This search goes through 12 crystals that contain arsenic to find one with an isotopically pure lattice thermal conductivity at 300 K of 39 W/(m K), within 2 W/(m K). Candidates are calculated one by one with PET-OMat-S, using UPET 0.3.1. From earlier calculations, the Debye temperature of every candidate is already known:

| candidate | structure | elastic Debye temperature (K) |
|---|---|---|
| Al4CdAs4Te | R3m | 305.7 |
| Al2InAsP2 | I-4m2 | 377.1 |
| InAs | zinc blende | 237.5 |
| Al2AsP | P-4m2 | 444.1 |
| GaAs | wurtzite | 314.2 |
| AlIn2BiAs2 | Cm | 208.9 |
| GaB2SbAs2 | I-4m2 | 420.1 |
| Al3AsP2 | P-4m2 | 472.2 |
| Al7As6P | R3m | 400.6 |
| Al3As2P | I-4m2 | 422.9 |
| BAsO4 | I-4 | 508.0 |
| CaMg2AsP | P3m1 | 422.9 |

The choice is guided by earlier results for crystals that contain arsenic. In these, the crystals with a higher Debye temperature mostly also have a higher isotopically pure lattice thermal conductivity at 300 K.

We start with CaMg2AsP, which gives 5 W/(m K). Too low. Following the rule of thumb, we pick BAsO4, with a higher Debye temperature of 508.0 K. The result is 44 W/(m K). Linear estimate from the last two results: Debye temperature about 497.1 K. The nearest remaining candidate, Al3AsP2 at 472.2 K, gives 40 W/(m K). This matches the target of 39 W/(m K) within the tolerance, so this crystal is the one we are looking for.